The goal here is to find the strain along [010] under uniaxial stress at which SrHgPBr (Pmm2) has a band gap of 0.911 eV, within 0.004 eV. We answer this with HSE06@PBE, using GPAW. Before these calculations, the structures had been relaxed with another method, PBE+D3(BJ). The set of allowed settings is limited to -2, -1, 0, +1 and +2 %.

A first calculation at 0 % yields 0.937 eV. This is too high, and a single run does not show which way to go. So a second run is made at +1 %. It gives 0.955 eV. The last two runs define a straight line, which crosses the target at about -1.4 %. At -1 %, the nearest available setting, the result is 0.911 eV. This meets the tolerance, and the search finishes.